Our goal is to find, among 11 films that contain germanium, a crystal with an ionisation energy of 6.47 eV, to within 0.09 eV. The ionisation energy is calculated with PBEsol in GPAW, one candidate at a time. The table below lists the band gap for each candidate, taken from earlier calculations.

```
candidate,crystal structure,film,band gap (eV)
Ga2GeS(110),I-42d,4.0 Å,1.4
Ge3Te2S(010),Cm,6.1 Å,0.5
SiGeSn2(11-20),R3m,"4.2 Å, H-capped",1.6
Ge2N2O(010),Cc,10.8 Å,1.9
NaTlGeF6(110),F-43m,11.7 Å,5.1
GeSiC2(100),P-4m2,"11.0 Å, H-capped",1.8
SiGe4(001),C2/m,"8.5 Å, H-capped",1.3
Ag2GeTeS2(010),Imm2,11.9 Å,0.2
SiGe5(100),I-4m2,"8.0 Å, H-capped",1.1
MgGeO3(100),C2/m,5.3 Å,1.9
BaMgGe(100),P4/nmm,4.6 Å,0.3
```

For films that contain germanium, earlier results suggest that a larger band gap mostly goes with a higher ionisation energy. That tells us which candidate to try.

The first candidate is SiGe5(100), which gives 4.46 eV.

With the value below the target, MgGeO3(100) is tried next for its larger band gap of 1.9 eV. The result is 6.52 eV.

This is the one, so we stop the search here.